A worked search through crystals that contain aluminium for a given effective electron mass

The task is to find which of 16 crystals that contain aluminium has an effective electron mass of 0.54 mₑ, within 0.02 mₑ. For this, the effective electron mass of one candidate after another is calculated with r2SCAN, using GPAW 26.7.0. The band gap of each candidate is known from earlier calculations and is listed in the following table.

| candidate | band gap (eV) |
|---|---|
| AlCuF4 (P-43m) | 0.8 |
| Al2HgS4 (I-4) | 2.5 |
| Al2B3Sb5 (C2) | 0.9 |
| Al2Ga2InSb5 (Cm) | 0.9 |
| NaAlTeS (Pmm2) | 0.7 |
| LaLu5ScAlO12 (Cm) | 4.4 |
| AlInO3 (R32) | 3.3 |
| Al3P2N (P3m1) | 0.6 |
| AlAuTe2 (I-42d) | 0.8 |
| NaMg2AlSe4 (I-42m) | 3.2 |
| Al2AgAsSe2 (I-4m2) | 1.4 |
| Al4Sb3As (I-42m) | 1.4 |
| BaAl2B2O7 (R32) | 5.3 |
| Al2GaInSb2As2 (Fmm2) | 0.6 |
| TaNbAl2O8 (Cm) | 4.1 |
| AlInO3 (R3c) | 3.2 |

In earlier results for crystals that contain aluminium, crystals with a larger band gap mostly showed a larger effective electron mass. Candidates are therefore picked with this trend in mind.

First, Al2Ga2InSb5 is calculated, and a value of 0.06 mₑ is found.

A larger band gap should bring the value up, so AlInO3 (R3c) is chosen, with 3.2 eV. Its result is 0.31 mₑ.

By a linear estimate through the last two points, a band gap of about 5.3 eV would be needed. Of the candidates not yet calculated, BaAl2B2O7 comes nearest, at 5.3 eV, and its result is 0.54 mₑ.

The crystal that was sought has thus been found.